### Looking through films with (100) faces that contain nitrogen for the right band gap

Among 12 films with (100) faces that contain nitrogen, I'm looking for one whose band gap comes to 0.627 eV, within 0.100 eV. Method: LDA in CP2K, one candidate per run.

The table lists the mean nearest-neighbour distance of each candidate, known from previous calculations.

| candidate | crystal structure | film | mean nearest-neighbour distance (Å) |
|---|---|---|---|
| RbAsC2N2(100) | – | 9 Å, As at the surface | 1.57 |
| RbC2N3(100) | – | 9 Å, N at the surface | 1.48 |
| RbPC2N2(100) | – | 9 Å, P at the surface | 1.55 |
| Ti5VN6(100) | C2/m | 18.8 Å | 2.03 |
| Ca2ZnN2(100) | I4/mmm | 3.6 Å | 1.96 |
| ZrTiN(100) | Pmn2_1 | 6.4 Å | 2.01 |
| Sc2AlN3(100) | C2/m | 4.6 Å | 1.97 |
| In2SbN(100) | – | 12 Å, N at the surface | 2.44 |
| AlGaInN3(100) | P2_1 | 9.8 Å | 1.89 |
| Ti4CN(100) | I-4m2 | 4.2 Å | 2.04 |
| GaIn2N3(100) | Cmc2_1 | 10.4 Å | 1.99 |
| B3AsN2(100) | Imm2 | 7.1 Å | 1.61 |

Earlier results for films with (100) faces that contain nitrogen show that those with a larger mean nearest-neighbour distance mostly have a smaller band gap. That guides which candidate to try.

The first run is for RbC2N3(100): 4.340 eV.

The result is above the target, so the next candidate should have a larger mean nearest-neighbour distance. Ti4CN(100) has 2.04 Å and comes out at 0.000 eV.

The last two results, joined by a straight line, point to a mean nearest-neighbour distance of about 1.96 Å. Among the candidates left, Ca2ZnN2(100) is nearest, with 1.96 Å, and gives 0.602 eV.

This result fits, so this crystal is the answer and the search ends.